Among 12 crystals that contain gallium, a crystal with a Young's modulus of 155.75 GPa, within 4.00 GPa, was sought. Candidates were calculated one after another with SevenNet-0 in SevenNet 0.13.0. Values of the volume per atom, taken from earlier calculations, were available for all candidates and are listed below.

```
candidate	volume per atom (Å³)
AlGaPN (Pmm2)	15.72
Ti2AlGaO6 (R3)	10.25
V2AlGaO6 (R3)	10.05
GaRu3 (Cu3Au type)	13.96
AlGa3In2P6 (P3m1)	22.59
Al2GaF9 (P-3m1)	12.67
Ga5SbAs2P2 (R3m)	23.53
Al2GaBAs4 (P3m1)	21.00
Sc8AlGaN10 (P-1)	11.02
GaInO3 (R3c)	11.52
AlGaIn2Cd2O8 (C2/m)	12.89
Ga2GeS (I-42d)	22.88
```

For crystals that contain gallium, earlier results showed that the Young's modulus was mostly lower where the volume per atom was larger. The search made use of this. The first candidate, Al2GaBAs4, gave a Young's modulus of 77.20 GPa. A result that low called for a smaller volume per atom. The next candidate, AlGaPN, with a volume per atom of 15.72 Å³, gave 94.74 GPa. Since the value was below the target, the search moved to a smaller volume per atom with Sc8AlGaN10, at 11.02 Å³, which gave 278.27 GPa. A linear estimate through the last two results suggested a volume per atom near 14.16 Å³. The nearest remaining candidate, GaRu3 at 13.96 Å³, yielded 51.09 GPa. A linear estimate from the last two results placed the target near a volume per atom of 12.61 Å³. The closest remaining candidate was Al2GaF9, at 12.67 Å³, which gave 159.46 GPa. This was the crystal that had been looked for, and the search ended.